For 12 crystals that contain aluminium, the task is to find one whose transverse speed of sound equals 3.62 km/s within 0.07 km/s, by calculating the transverse speed of sound of single candidates in UPET with PET-MAD-S 1.6.

The following values of volume per atom were taken from earlier calculations on the candidates.

| candidate | volume per atom (Å³) |
|---|---|
| Al3Ga2InP5N (Cm) | 19.32 |
| Th3Al2GaRh3 (Amm2) | 20.53 |
| Al2GaAsN2 (I-4m2) | 14.05 |
| Al2In2SbAs3 (Pmm2) | 27.06 |
| Al4BiSb3 (Pmm2) | 30.21 |
| LiAlCd2Se4 (I-42m) | 25.91 |
| Al2InB3N6 (Cm) | 9.04 |
| Ti4Al5Ag (P4/mmm) | 16.11 |
| ScAl3Ga4P8 (Fmm2) | 21.12 |
| AlGaIn6P8 (P1) | 24.32 |
| Zn4AlGaAg2Se8 (Amm2) | 23.70 |
| Al3In (I4/mmm) | 18.25 |

In earlier results for crystals that contain aluminium, the volume per atom and the transverse speed of sound mostly move in opposite directions: a larger volume per atom goes with a lower transverse speed of sound. This trend is used in selecting the next candidate. A first calculation for Al2InB3N6 gave a transverse speed of sound of 5.06 km/s. To bring the value down, the search moved to a larger volume per atom: Ti4Al5Ag, with 16.11 Å³, gave 3.59 km/s. This crystal reproduces 3.62 km/s within the tolerance and is therefore the one that was looked for.